**Search among crystals that contain oxygen for a crystal with a set effective hole mass**

Among 9 crystals that contain oxygen, a crystal with an effective hole mass of 1.9 mₑ, within 0.1 mₑ, is sought. Candidates are calculated one after the other with r2SCAN in VASP. Relaxation of the crystal structures was carried out earlier with PBE.

For each candidate, the minimum direct gap has been determined in earlier calculations. These values are collected in the table below.

| candidate | minimum direct gap (eV) |
|---|---|
| ZrHfPb2O6 (P4mm) | 2.857 |
| MgSc6HfO12 (C2) | 4.495 |
| Y2GaInO6 (P-6m2) | 2.979 |
| TiSiO4 (P-42_1m) | 2.017 |
| HfTiPb2O6 (Fm-3m) | 2.953 |
| Zr2TiSiO8 (I-4m2) | 3.959 |
| SrCaWMoO8 (I-4) | 4.064 |
| LuAlGa2O6 (R3) | 4.117 |
| ZrPbSeO2 (P4/mmm) | 1.481 |

The selection is guided by a trend seen in earlier results for crystals that contain oxygen: where the minimum direct gap is larger, the effective hole mass is mostly larger as well.

A first calculation was made for LuAlGa2O6, giving 2.1 mₑ.

That is too high, so the next candidate should have a smaller minimum direct gap: Zr2TiSiO8, with a minimum direct gap of 3.959 eV. It gives 4.3 mₑ.

The result for Zr2TiSiO8 moved away from the target, against the rule of thumb, so the minimum direct gap is evidently not all that counts. The search was continued. Since the result was too high, TiSiO4 was chosen next for its smaller minimum direct gap of 2.017 eV. A value of 1.9 mₑ was obtained.

This is the crystal that was looked for, and no further candidates are examined. In total, three runs were required.